Finding the biaxial strain in the (001) plane that sets the Fermi velocity of TiNiSi2 (P4/mmm)

Which biaxial strain in the (001) plane brings the Fermi velocity of TiNiSi2 (P4/mmm) to 4.027 ×10⁵ m/s? We accept results within 0.010 ×10⁵ m/s. Each run is done with FLEUR at the LDA level. The geometries come from an earlier relaxation with PBEsol. Only the settings -3, -1.5, 0, +1.5 and +3 % are available for runs.

At 0 %, the first calculation gives 4.214 ×10⁵ m/s.

Too high so far. We do not yet know which way to move, so we test -3 %. This gives 4.029 ×10⁵ m/s. The result falls within the tolerance. The search is done, with two runs in total.